Picking one of the crystals of space group P31m that contain nitrogen by its formation energy

We want to find, among 14 crystals of space group P31m that contain nitrogen, one whose formation energy is -1.1158 eV/atom to within 0.0400 eV/atom. Each candidate is calculated in turn with PBEsol in VASP.

The table below collects the volume per atom for every candidate, taken from earlier calculations.

<table>
<tr><th>candidate</th><th>volume per atom (Å³)</th></tr>
<tr><td>AlGa5N6</td><td>11.21</td></tr>
<tr><td>Al3Ga2BN6</td><td>9.85</td></tr>
<tr><td>Al5GaAs2N4</td><td>14.00</td></tr>
<tr><td>ScAl2In3N6</td><td>13.48</td></tr>
<tr><td>AlGa2In3N6</td><td>13.23</td></tr>
<tr><td>Al2In3BN6</td><td>11.96</td></tr>
<tr><td>Sc2AlIn3N6</td><td>14.12</td></tr>
<tr><td>ScGa3In2N6</td><td>13.19</td></tr>
<tr><td>ScIn2B3N6</td><td>10.02</td></tr>
<tr><td>Ta2NbV3N6</td><td>11.61</td></tr>
<tr><td>ScAl3In2N6</td><td>12.68</td></tr>
<tr><td>Ga3InSb2N6</td><td>14.32</td></tr>
<tr><td>Al2Ga3InSb3N3</td><td>19.62</td></tr>
<tr><td>ScAl2Ga3N6</td><td>11.48</td></tr>
</table>

For crystals of space group P31m that contain nitrogen, earlier results suggest that the volume per atom and the formation energy mostly rise together, so those with a larger volume per atom tend to have a higher formation energy. This guides the choice. The first candidate is ScIn2B3N6, and its formation energy comes out as -0.2919 eV/atom. Because the result is too high, we choose Al3Ga2BN6 next, whose volume per atom of 9.85 Å³ is smaller. Its value is -1.1099 eV/atom. Since the result agrees with the target value, -1.1158 eV/atom, within the tolerance, this is the crystal we wanted.